### Finding the biaxial strain in the (010) plane that gives ReMo3S8 (Pmm2) a chosen volume per atom

Our question: at what biaxial strain in the (010) plane does the volume per atom of ReMo3S8 (Pmm2) reach 16.976 Å³, within 0.040 Å³? We answer it with rev-vdW-DF2 calculations in VASP. Our choice is limited to -3, -2, -1 and 0 %. Any other setting is outside what we can compute.

We begin with a run at -2 %. It returns 17.223 Å³. Physics tells us that stretching a crystal usually gives it more volume. The value is too high, so we step to -3 %. The result is 16.961 Å³. This is within the tolerance, and the search ends. In total we made two runs. An interpolation between runs puts exactly 16.976 Å³ at roughly -2.94 %.